Matching a desired net spin moment per atom across films that contain boron

To find which of 11 films that contain boron reaches a net spin moment per atom of 0.84 μB within 0.03 μB, the candidates are calculated one after another with Quantum ESPRESSO at the PBE level. The table below lists the density of states near the Fermi level of each candidate, taken from earlier calculations.

| candidate | crystal structure | film | DOS within 0.2 eV of the Fermi level (states/eV per atom) |
|---|---|---|---|
| TiBe3B2(111) | – | 11 Å, Ti at the surface | 0.40 |
| Ga2Fe5B3(001) | – | 7 Å, Ga at the surface | 0.67 |
| FeBC(10-10) | P6_3mc | 7.1 Å | 0.54 |
| Mn3CoB4(001) | – | 8 Å, Co at the surface | 0.64 |
| FeB(001) | Pnma | 8.0 Å | 0.64 |
| CrFeBP(100) | Pmn2_1 | 6.8 Å | 0.71 |
| TiFeB2(100) | Pmn2_1 | 9.1 Å | 0.59 |
| MnBe3B2(111) | – | 11 Å, Mn at the surface | 0.53 |
| Al2Fe5B3(001) | – | 7 Å, Al at the surface | 0.63 |
| MnB(001) | Pnma | 6.2 Å | 0.74 |
| FeCoB(010) | Ima2 | 7.6 Å | 0.85 |

Earlier results for films that contain boron show that those with a higher density of states near the Fermi level mostly have a larger net spin moment per atom, and this trend guided the choice of candidates. The first candidate is Al2Fe5B3(001), whose net spin moment per atom comes out as 0.68 μB. Since the target is undershot, the next candidate is CrFeBP(100), whose density of states near the Fermi level is higher at 0.71 states/eV per atom, and it returns 0.51 μB. The result for CrFeBP(100) has moved away from the target, contrary to the rule of thumb, so the density of states near the Fermi level is evidently not all that matters. Because the last value is too low, FeCoB(010) is chosen next for its higher density of states near the Fermi level of 0.85 states/eV per atom, yielding 1.11 μB. Drawing a straight line through the two most recent results places the target at a density of states near the Fermi level of roughly 0.79 states/eV per atom, which leads to MnB(001) (0.74 states/eV per atom) and a result of 0.85 μB. This value matches the target of 0.84 μB within the tolerance, so this crystal is the one sought.